Problem: find a crystal among 12 crystals that contain tantalum with a density of states near the Fermi level of 0.193 states/eV per atom, within 0.020 states/eV per atom. Method: calculate the density of states near the Fermi level with r2SCAN in VASP 6.6.1, candidate by candidate.

Earlier calculations give the mean nearest-neighbour distance of each candidate, as listed in the table below.

```
candidate           mean nearest-neighbour distance (Å)
TaNbMo3 (R3m)                                    2.7446
Sc2TaNbAg4 (Pmm2)                                2.9040
TaAlW4Mo2 (P4/mmm)                               2.7426
ZrTa3C4 (Pm-3m)                                  2.2600
TaNbS5 (Pm)                                      2.3810
Sr2TaBiO6 (P4/mmm)                               2.2307
Ta2NbP3 (P-3m1)                                  2.5175
Ta2WMoN4 (P3m1)                                  2.1788
Ba2TaRuO6 (Fm-3m)                                2.1774
TaN (wurtzite)                                   1.9664
TaHg3 (Cu3Au type)                               3.0443
TaWSi3Ge (Cm)                                    2.6372
```

In crystals that contain tantalum, as earlier results show, the density of states near the Fermi level is mostly higher where the mean nearest-neighbour distance is larger. This points to which candidate to take. For the first candidate, TaNbS5, the calculation gives 0.539 states/eV per atom. The value exceeds the target, which points to a crystal with a smaller mean nearest-neighbour distance. TaN has 1.9664 Å, and its calculation gives 0.186 states/eV per atom. This crystal meets the target of 0.193 states/eV per atom within the tolerance, so it is the one we wanted.